### Which of the crystals with the rock-salt structure has the wanted maximum zone-centre phonon frequency without LO shift

Which of 10 crystals with the rock-salt structure has a maximum zone-centre phonon frequency without LO shift of 118.9 cm⁻¹, within 10.0 cm⁻¹? To find out, we calculate the maximum zone-centre phonon frequency without LO shift with PBEsol in VASP for one candidate after another. Earlier calculations provide the bulk modulus for all candidates. They are collected here.

| candidate | bulk modulus (GPa) |
|---|---|
| KBr | 15.53 |
| NaF | 50.02 |
| ZrB | 169.90 |
| SnC | 148.79 |
| HfC | 255.73 |
| AlP | 108.90 |
| KCl | 18.62 |
| ZrN | 270.21 |
| RbCl | 16.72 |
| TaGe | 166.80 |

Earlier results for crystals with the rock-salt structure show that those with a higher bulk modulus mostly have a higher maximum zone-centre phonon frequency without LO shift. This guides the choice of the next candidate.

1. Starting with HfC, we obtain 451.1 cm⁻¹.
2. The value is too high, which points to a lower bulk modulus. The next choice, KCl at 18.62 GPa, yields 139.2 cm⁻¹.
3. The result lies above the target, so the search moves to a lower bulk modulus. KBr, at 15.53 GPa, gives 112.6 cm⁻¹.

That matches the target of 118.9 cm⁻¹, so this crystal is the one sought.